This page tracks a search for the biaxial strain in the (001) plane that brings the strain normal to the plane of ZrO2 (P2_1/c) to −0.80 % within 0.20 %, with each run done in LAMMPS at the rigid-ion Morse level. Because runs can only be done at -1.5, -0.75, +0.75 and +1.5 %, the question has to be settled at one of these settings.

The first run, at +1.5 %, gives −1.33 %. Our current value is too low. Physics points the way here: a crystal that is stretched in a plane usually gets thinner across it. Following that, we moved to +0.75 % and obtained −0.71 %. That is close enough to the target of −0.80 %, and no further runs are needed.